### Searching crystals that contain tin for a given mean nearest-neighbour distance

One candidate at a time, PBE calculations in GPAW 26.7.0 give the mean nearest-neighbour distance of 11 crystals that contain tin until one reaches 1.90 Å, within 0.03 Å. For all candidates, the mean atomic mass is available beforehand:

```
candidate            mean atomic mass (u)
TiRuSn (P6_3/mmc)                    89.2
Ge2SnPb (P3m1)                      117.8
CdSnTe2 (Cmmm)                      121.6
GeSnTeSe (P1)                        99.5
SnSiO4 (Pmn2_1)                      35.1
YRu3SiSn (P-6m2)                     89.8
Zr3Sn3N8 (Imm2)                      53.0
SnPb2S3 (P-3m1)                     104.9
Cd2SnO4 (Pbam)                       58.2
Cr3Fe3Sn2 (P-6m2)                    70.1
Ba2SrTi2SnO9 (Cmmm)                  48.0
```

Earlier results for crystals that contain tin show that a higher mean atomic mass mostly goes with a larger mean nearest-neighbour distance. This guides the choice. CdSnTe2 comes first, with a mean nearest-neighbour distance of 3.08 Å. Above target, so SnSiO4 is chosen for its lower mean atomic mass of 35.1 u. It yields 1.88 Å. Done in two runs: this crystal is the one that was looked for.